The question addressed here is the biaxial strain in the (001) plane needed for the density of SrO (rock salt) to reach 4.85 g/cm³ within 0.01 g/cm³. It is answered by PET-OMat-S calculations run in UPET 0.3.1. Calculations are available only at -1.6, -0.8, 0, +0.8 and +1.6 %.

The search starts at 0 %, where the result is 4.88 g/cm³.

It is known that stretching a crystal usually lowers its density. Given a result that is too high, the search continued with +0.8 %, which gave 4.83 g/cm³.

Between 0 % and +0.8 % no further setting is available, and neither of their results lies within the tolerance of the target value. The target, 4.85 g/cm³, would be reached at about +0.48 % on a straight line between them. The closest result is that of +0.8 %, 4.83 g/cm³.